Screening crystals that contain cobalt for their formation energy

The task here is to find, among 11 crystals that contain cobalt, a crystal whose formation energy is 0.1741 eV/atom within 0.0300 eV/atom. Each candidate is calculated in turn with PET-OMat-S in UPET.

The table below lists the mean nearest-neighbour distance of each candidate, as known from earlier calculations.

```
candidate      structure  mean nearest-neighbour distance (Å)
Al2Co             I4/mmm                                 2.50
Mn3ZnGa2Co2N2       Fmmm                                 2.06
CaZrCo4Si4          C2/m                                 2.38
Hf2CoNi2PtSi4         Cm                                 2.39
MnFe2Co             P4mm                                 2.45
Fe4Co3Pd           Im-3m                                 2.51
HfCoIr2Si4            Pm                                 2.37
Co3Ni3Ru2          P-4m2                                 2.54
Co2NiCu           I4/mmm                                 2.46
FeCo3Ni3Pd          P4mm                                 2.50
VCr5Co4           P4/mmm                                 2.48
```

For crystals that contain cobalt, earlier results indicate that the formation energy is mostly higher where the mean nearest-neighbour distance is larger. The choice of candidates follows this trend. The search opens with MnFe2Co, which gives 0.0037 eV/atom. Since the value is too low, we choose Fe4Co3Pd, which has a larger mean nearest-neighbour distance of 2.51 Å. The calculation yields 0.0375 eV/atom. We are below the target, so a crystal with a larger mean nearest-neighbour distance comes next. For Co3Ni3Ru2, with 2.54 Å, the value is 0.1553 eV/atom. Since the result falls within the tolerance, the search ends with this crystal.